You want to know which of 12 crystals of four elements comes to a maximum zone-centre phonon frequency without LO shift of 668.5 cm⁻¹, give or take 20.0 cm⁻¹. I work through them one at a time with SevenNet-0 in SevenNet 0.13.0. From earlier calculations, the candidates have the following values of volume per atom.

| candidate | volume per atom (Å³) |
|---|---|
| Ba4TlCdSn2 (R-3m) | 39.0 |
| TiAl2BiO6 (R3) | 10.7 |
| Y2ScAlN4 (R-3m) | 12.4 |
| TiCoNiSi6 (P3m1) | 14.2 |
| HfRuPb2O6 (I4mm) | 13.6 |
| CaHf2PbO6 (Pmm2) | 14.3 |
| AlGaIn2S6 (R3) | 20.4 |
| NiPdPtRu (Pmmm) | 14.0 |
| Al5CoNi3Cu (P4mm) | 12.3 |
| SrAgOF (P4/nmm) | 16.2 |
| MgZn6CdS8 (P-42m) | 21.3 |
| SrMnAgAs2 (I-4m2) | 22.8 |

For crystals of four elements, earlier results show the maximum zone-centre phonon frequency without LO shift mostly falling as the volume per atom rises. I use this to pick the next candidate.

1. I start with AlGaIn2S6, which gives 334.2 cm⁻¹.
2. That is too low, so I take a crystal with a smaller volume per atom next: TiAl2BiO6, whose volume per atom is 10.7 Å³. It gives 676.0 cm⁻¹.

That is within the tolerance, so this is the crystal the search was for.